Runs with PET-OMat-S in UPET 0.3.1 search for the share of Te replaced by Se that brings the volume per atom of MgCdTe2 (I-42d) to 33.412 Å³, within 0.400 Å³. At 0, 25, 50, 75 and 100 % a run is possible, and at no other setting.

A first calculation at 75 % returns 29.982 Å³. The value falls short of the target. To find the direction, a second run is made at 50 %. Result: 31.728 Å³.

The last two results, joined by a straight line, point to about 26 %. At 25 %, the closest setting, the value is 33.502 Å³. Close enough to 33.412 Å³. The search stops after three runs.